For AlRh (CsCl type), the thickness of a film with (110) faces giving a density of states near the Fermi level of 0.323 states/eV per atom within 0.007 states/eV per atom is located by calculations with PBE in FLEUR. Runs can be performed at 6.4, 8.5, 10.6 and 12.7 Å, and at no other setting.

At 10.6 Å, the first run yields 0.360 states/eV per atom.

Too high so far. The direction cannot be inferred from a single run, so the next run is at 6.4 Å, with a result of 0.477 states/eV per atom.

The direction of the last step was wrong. Reversing it, the next run at 12.7 Å gives 0.328 states/eV per atom.

The result agrees with the target of 0.323 states/eV per atom within the tolerance, so no further runs were made.